### The bulk modulus across crystals that contain germanium: a search for one value

Among 12 crystals that contain germanium, we look for one with a bulk modulus of 78.2 GPa, within 6.0 GPa. We calculate candidates one by one with PET-OMat-S in UPET 0.3.1.

The table lists the volume per atom of every candidate, taken from earlier calculations.

```
candidate	volume per atom (Å³)
VW2Si5Ge (I4mm)	13.71
NiPd3Ir4Si5Ge3 (Pm)	15.02
Si3Ge (Cmcm)	21.13
Co2AuPdGe4 (Pm)	15.46
Fe2GeSn (P-6m2)	16.29
MnCo2CuGe2 (P-3m1)	12.45
ZrHfTi2Si4Ge4 (P2)	16.32
Ge3Sn3N8 (P-6)	14.66
Zn2Ge2As3P (C2)	22.73
CoNi7Si3Ge (Pm)	11.15
Si4GeSn5 (R3m)	28.25
Ge5Pb3 (Pmm2)	30.76
```

Earlier results for crystals that contain germanium show that those with a larger volume per atom mostly have a lower bulk modulus. We use this to guide the choice.

First we calculate CoNi7Si3Ge, which gives a bulk modulus of 189.5 GPa. The value is too high. Next comes Zn2Ge2As3P, whose volume per atom of 22.73 Å³ is larger, and it gives 61.8 GPa. Joining the last two results with a straight line, we expect the target near a volume per atom of 21.24 Å³. The nearest candidate left is Si3Ge, with 21.13 Å³. It yields 79.6 GPa. This crystal meets the requirement, and we end the search.